The aim was to find the strain along [001] under uniaxial stress for which the maximum zone-centre phonon frequency without LO shift of BeGeP2 (I-42d) equals 610 cm⁻¹ to within 1 cm⁻¹. To this end, PBEsol calculations were run with GPAW 26.7.0. Runs are available at -3, -1.5, 0, +1.5 and +3 % only.

The starting point was 0 %, for which 617 cm⁻¹ was found.

With the value above the target and only one run available, a second point was required. At -3 %, 626 cm⁻¹ was obtained.

Drawing a straight line through the last two points yields about +2.3 % for the target. The next run was therefore performed at +3 %, giving 603 cm⁻¹.

The last two results, joined by a straight line, place the target at about +1.2 %. At +1.5 %, the nearest setting available, 610 cm⁻¹ was obtained.

The target of 610 cm⁻¹ is thus met within the tolerance, and the search is ended after four runs.